We look for the strain along [110] under uniaxial stress that brings the uniaxial stress of SrCaTi2O6 (I-42m) to 0.929 GPa within 0.200 GPa, using CHGNet 0.3.0 in the chgnet package. Only -1, -0.5, +0.5 and +1 % are available as settings for the runs.

We start at −0.5 % and obtain −0.500 GPa.

We know that more stretching needs more tensile stress. With the current value too low, this points to +1 %, which yields 1.985 GPa.

A linear estimate puts the target at about +0.36 %. The closest available setting is +0.5 %, which yields 1.036 GPa.

That is close enough to the target 0.929 GPa, and the search ends. It takes three runs in total.